The question is which of 11 crystals that contain antimony has a band gap of 0.575 eV, within 0.050 eV. The band gap is calculated for one candidate at a time with B1WC in VASP 6.6.1. The geometries were not optimized with the present method. They had been relaxed with r2SCAN in advance. The table below gives the known mean atomic mass of every candidate.

```
candidate              mean atomic mass (u)
AlIn2SbP2 (P3m1)                      73.39
In2BiSb (P-4m2)                      140.09
MgSb2O6 (P-42_1m)                     40.42
In6SbAsP4 (C222)                      84.12
BaMg2Sb2 (I4/mmm)                     85.89
In3SbP2 (I-4m2)                       88.03
ZnSiSbAs (I2_12_12_1)                 72.54
SbNO (Cc)                             50.59
Ga2InSb3 (Imm2)                      103.26
Zn2Si2SbAs3 (C2)                      66.68
Al5GaSb6 (P-4m2)                      77.93
```

For crystals that contain antimony, the band gap is mostly smaller where the mean atomic mass is higher, according to earlier results. This relation informs the selection.

The first crystal taken up is In6SbAsP4, and its band gap is found to be 0.742 eV.

Because the result lies above the target, the choice falls on a crystal with a higher mean atomic mass, namely In3SbP2 (88.03 u). The calculated value is 0.568 eV.

This lies within the tolerance, and the crystal is accordingly the one being looked for.